**Searching among crystals that contain arsenic for a crystal with a chosen density**

Among 12 crystals that contain arsenic, one with a density of 9.36 g/cm³ within 0.20 g/cm³ is sought. The calculations use PET-MAD-S 1.6 in UPET, one candidate at a time. The mean atomic mass is already known for each candidate and is listed below.

| candidate | mean atomic mass (u) |
|---|---|
| Al2In2As3P (Pmm2) | 67.4 |
| Cu4BiAsP2S4 (Pm) | 60.7 |
| AlIn5As6 (P3m1) | 87.6 |
| In6AsN5 (Cm) | 69.5 |
| Mo2AsP (Pmc2_1) | 74.4 |
| GaIn2Sb2As (P3m1) | 103.0 |
| Al2GaInAsP3 (Pmm2) | 50.8 |
| ZnCu5BiAsP2 (Amm2) | 72.9 |
| Al2Ga2SbAs3 (P3m1) | 67.5 |
| LaOs4As12 (Im-3) | 105.8 |
| Al2InAs2P (Imm2) | 58.3 |
| AlGa7Sb4As4 (Pm) | 81.4 |

In earlier results for crystals that contain arsenic, mean atomic mass and density mostly rise together: a higher mean atomic mass goes with a higher density. This guides the choice.

For the first candidate, AlIn5As6, the density comes out at 5.29 g/cm³.

The value lies below the target. A candidate with a higher mean atomic mass is needed. LaOs4As12, at 105.8 u, gives 9.40 g/cm³.

This crystal is the one that was looked for, and the search ends here.